Selecting from crystals of space group Amm2 that contain antimony by density

Here the question is which of 9 crystals of space group Amm2 that contain antimony reaches a density of 11.288 g/cm³, within 0.200 g/cm³. The candidates are calculated with SCAN in VASP 6.6.1, one at a time.

Each candidate's mean atomic mass is known in advance. The values are as follows.

| candidate | mean atomic mass (u) |
|---|---|
| In4SbP3 | 84 |
| Al4Sb3As | 69 |
| TaSbO5 | 55 |
| Al2In4B2Sb3As5 | 80 |
| In4Sb3As | 112 |
| Sc5HfFeSb2 | 78 |
| ScHf5FeSb2 | 137 |
| Al4SbAs3 | 57 |
| Sc2Hf4FeSb2 | 123 |

For crystals of space group Amm2 that contain antimony, a higher mean atomic mass has mostly gone together with a higher density in earlier results. We use this to decide which candidate to try.

For the first candidate, Al2In4B2Sb3As5, the density is 5.329 g/cm³.

That is too low, so the next candidate should have a higher mean atomic mass: ScHf5FeSb2, at 137 u. It gives 11.258 g/cm³.

This matches the target within the tolerance, so this crystal is the one we were looking for.